The question is which of 9 crystals that contain strontium has a bulk modulus of 141 GPa, within 5 GPa. The bulk modulus is calculated with SevenNet-l3i5 in SevenNet 0.13.0, one candidate at a time.

Earlier calculations give the formation energy for every candidate. They are listed here.

```
candidate,structure,formation energy (eV/atom)
SrNb2PbO6,P4/mmm,-2.3493
Sr4MgZnN4,Cmmm,-0.5501
Sr2HfSnN4,C2/m,-0.8531
Sr4InAuN2,Amm2,-0.5838
Sr2Ca2Al6O13,Fmm2,-3.0335
Sr4Sb2O,I4/mmm,-1.5863
BaSrHf2O6,Fm-3m,-3.3709
Ba2SrSn3O9,P-3m1,-2.1789
Sr2NbAlO6,P4/mmm,-2.8965
```

The choice of candidate relies on earlier results for crystals that contain strontium. In those results, the bulk modulus is mostly lower where the formation energy is higher.

The search starts with Sr2NbAlO6. The result is 162 GPa. This is too high. So a crystal with a higher formation energy is next: SrNb2PbO6, with −2.3493 eV/atom. It gives 162 GPa. The value exceeds the target. The search moves to a higher formation energy. Ba2SrSn3O9 has −2.1789 eV/atom and gives 140 GPa. The search is complete after three runs. This crystal meets the target.